Biaxial strain in its plane needed for a chosen film height in VBrO (single layer)

We looked for the biaxial strain in its plane at which the film height of VBrO (single layer) comes to 5.411 Å, allowing a tolerance of 0.010 Å. Each run used revPBE in SIESTA 5.4.2. Calculations are available only at the following settings: 0, +1, +2 and +4 %.

The first run, at 0 %, gives 5.490 Å.

The first run sat at one end of the available settings and its value came out too high. That leaves only the settings on one side, so the next run uses +1 %, which gives 5.417 Å. That meets the target within the tolerance, which ends the search after two runs.